## Target mean nearest-neighbour distance among crystals with the rutile structure

Among 13 crystals with the rutile structure, I search for a mean nearest-neighbour distance of 2.018 Å within 0.020 Å, using MACE-MPA-0 in MACE for one candidate after another.

Below, the candidates are listed with their known mean atomic mass.

```
candidate  mean atomic mass (u)
IrO2                         75
W2N                         127
HfO2                         70
TiO2                         27
RuO2                         44
CoF2                         32
RuSe2                        86
SnSe2                        92
MgF2                         21
FeF2                         31
Zr2N                         65
NiF2                         32
ZrO2                         41
```

Earlier results for crystals with the rutile structure show that those with a higher mean atomic mass mostly have a larger mean nearest-neighbour distance. I used this to choose among the candidates. SnSe2 comes first, and its mean nearest-neighbour distance is 2.707 Å. To bring the value down, I pick MgF2, with a lower mean atomic mass (21 u), and get 2.020 Å. So this crystal is the one I was looking for, found after two runs.